Which of 10 crystals that contain chromium has a density of 7.950 g/cm³, within 0.200 g/cm³? The density is calculated for one candidate at a time, with LDA in the unnamed plane-wave code. The following table lists the candidates with their mean atomic mass, known beforehand.

```
candidate            mean atomic mass (u)
CrN (rock salt)                      33.0
Cr3Fe3Ir2 (P-6m2)                    88.5
Ti4VCrC4 (C2/m)                      34.2
Cr3Ge (P6_3/mmc)                     57.2
Cr2S3 (R-3)                          40.0
CrPdO2 (C2/m)                        47.6
CrAl10W (P312)                       42.1
CrB4 (Immm)                          19.0
Mn2CrGaN (P4_2/mmc)                  49.1
CrB (Cmcm)                           31.4
```

We choose candidates using a trend in earlier results for crystals that contain chromium. In these, the density is mostly higher when the mean atomic mass is higher.

CrPdO2 is the first candidate. It gives 7.645 g/cm³.

This is under the target. Next is Mn2CrGaN, with a higher mean atomic mass of 49.1 u. The result is 7.997 g/cm³.

The result is close enough to the target of 7.950 g/cm³. This crystal is the answer, found after two runs.